Our goal is to find, among 10 crystals that contain oxygen, a crystal with a mean nearest-neighbour distance of 1.775 Å, to within 0.020 Å. The mean nearest-neighbour distance is calculated with PET-OMat-S in UPET 0.3.1, one candidate at a time.

We don't have to calculate the mean atomic mass. It is already known for all candidates:

<table>
<tr><th>candidate</th><th>structure</th><th>mean atomic mass (u)</th></tr>
<tr><td>LuTi2BiO6</td><td>P4/mmm</td><td>57.6</td></tr>
<tr><td>Li2NbZnO4</td><td>P-6m2</td><td>29.5</td></tr>
<tr><td>Ba2ZrPbO6</td><td>P4/mmm</td><td>66.9</td></tr>
<tr><td>Mg3MnO4</td><td>Pm-3m</td><td>24.0</td></tr>
<tr><td>Zr3SiO4</td><td>Imm2</td><td>45.7</td></tr>
<tr><td>PtWO4</td><td>P2/c</td><td>73.8</td></tr>
<tr><td>CuBi2O4</td><td>I4/mmm</td><td>77.9</td></tr>
<tr><td>V2CuO6</td><td>P-1</td><td>29.0</td></tr>
<tr><td>Li2FeSiO4</td><td>I-42m</td><td>20.2</td></tr>
<tr><td>ScGaO3</td><td>C2/m</td><td>32.5</td></tr>
</table>

We can use a trend from earlier results: among crystals that contain oxygen, the mean atomic mass and the mean nearest-neighbour distance mostly rise together. So when the mean nearest-neighbour distance should be larger, we pick a candidate whose mean atomic mass is higher.

1. We begin with Ba2ZrPbO6. The calculation gives 2.296 Å.
2. The result exceeds the target, so a lower mean atomic mass is needed. Li2FeSiO4 has 20.2 u and gives 1.787 Å.

This is the crystal we were looking for, so the search ends here.